# Locating the share of Se replaced by S at which Sb2Se3 (Pnma) attains a prescribed band gap

This section follows a search for the share of Se replaced by S that gives Sb2Se3 (Pnma) a band gap of 0.80 eV, within 0.02 eV, the band gap being calculated with PBE+D3(BJ) in VASP 6.6.1. Runs are possible at no settings other than 0, 16.7, 50, 75 and 100 %, so the question can be answered only to within the spacing of this set.

The search opens with a run at 75 %, which gives 0.99 eV.

This is too high, and since a single run does not show which way to go, a second run is made at 16.7 %. It gives 0.81 eV.

That is close enough to 0.80 eV, so no further run is needed.